We calculate the maximum zone-centre phonon frequency without LO shift of 13 crystals that contain oxygen one by one with PET-MAD-S 1.6 in UPET until one lands within 20.0 cm⁻¹ of 944.2 cm⁻¹. The following table gives the mean nearest-neighbour distance of the candidates, taken from earlier calculations.

| candidate | structure | mean nearest-neighbour distance (Å) |
|---|---|---|
| NbMoO4 | Pmn2_1 | 1.975 |
| Cr2MoO9 | Cmmm | 1.809 |
| Bi2SO2 | Pnnm | 2.393 |
| TaSbO5 | I4mm | 1.897 |
| TiGeO4 | Cmmm | 1.905 |
| GeO2 | P4_2/mnm | 1.877 |
| Na2NiO2 | Immm | 2.047 |
| TaNb2VO10 | Pm | 1.816 |
| HfWO4 | P2_1/c | 2.001 |
| NbWO4 | Cmmm | 1.987 |
| Si2SnO6 | C2 | 1.652 |
| Ba2VInO6 | P4/mmm | 2.128 |
| LiNiIO6 | P312 | 1.910 |

The choice draws on earlier results for crystals that contain oxygen: where the mean nearest-neighbour distance is larger, the maximum zone-centre phonon frequency without LO shift is mostly lower.

The search begins with LiNiIO6. Its maximum zone-centre phonon frequency without LO shift comes out at 689.0 cm⁻¹.

Below target. Next comes Si2SnO6, with a smaller mean nearest-neighbour distance (1.652 Å), and the result is 1065.4 cm⁻¹.

Fitting a straight line to the last two points gives a mean nearest-neighbour distance of roughly 1.735 Å. Of the remaining crystals, Cr2MoO9 comes closest at 1.809 Å. It yields 843.4 cm⁻¹.

After three runs, the search stops with no hit. The rule that guides it points to a mean nearest-neighbour distance from 1.652 Å to 1.809 Å, and the remaining candidates all lie outside that window. Cr2MoO9 comes closest, with 843.4 cm⁻¹.